Finding a target effective hole mass among crystals that contain zinc

The goal here is to find, among 11 crystals that contain zinc, one with an effective hole mass of 0.59 mₑ, within 0.01 mₑ. Candidates were calculated one after another with r2SCAN in VASP. The table lists the band gap of the candidates, as obtained in earlier calculations.

| candidate | structure | band gap (eV) |
|---|---|---|
| Mg2ZnCd3Te2Se4 | Cm | 1.32 |
| Zn2BeSe2S | Imm2 | 2.65 |
| CaZn3O4 | R3m | 1.44 |
| Mg2ZnCdS4 | Cm | 2.65 |
| Zn3Se2S | I-4m2 | 2.07 |
| Li2ZnSnS4 | I-4 | 2.73 |
| ZnCd4HgTe6 | Pm | 0.85 |
| Mg2Zn3Cd2HgTe8 | Cm | 1.37 |
| MgZn3Te2S2 | P3m1 | 1.02 |
| Zn5HgSe6 | Pm | 1.12 |
| Mg3Zn5Se8 | Pm | 2.32 |

For crystals that contain zinc, previous calculations suggest a simple rule: where the band gap is larger, the effective hole mass is mostly larger. The next candidate is picked accordingly.

First in line is Zn3Se2S. Its effective hole mass is 0.34 mₑ.

Below the target, so the search turns to a larger band gap. For Li2ZnSnS4, with a band gap of 2.73 eV, the result is 0.59 mₑ.

That matches the target of 0.59 mₑ, and the search ends with this crystal.